The task is to find the biaxial strain in the (001) plane at which Ba2LaAg5S6 (C2/m) has a band gap of 2.25 eV, to within 0.01 eV. Calculations with HSE06@PBE, run in GPAW, are used for this. The structures used here come from an earlier relaxation with PBEsol. The setting can take only the values -2.4, -1.2, 0, +1.2 and +2.4 %, and each run uses one of these.

At −1.2 %, the starting point, the result is 2.30 eV. With the value above the target and no trend yet known, the next run is at +1.2 %. It yields 2.42 eV. From a linear estimate based on the last two runs, the target should be reached at roughly −2.2 %. The nearest available setting is −2.4 %, so the next run is made there. It gives 2.25 eV. Since this value is within the tolerance, no further run is needed. In total, the search took three runs.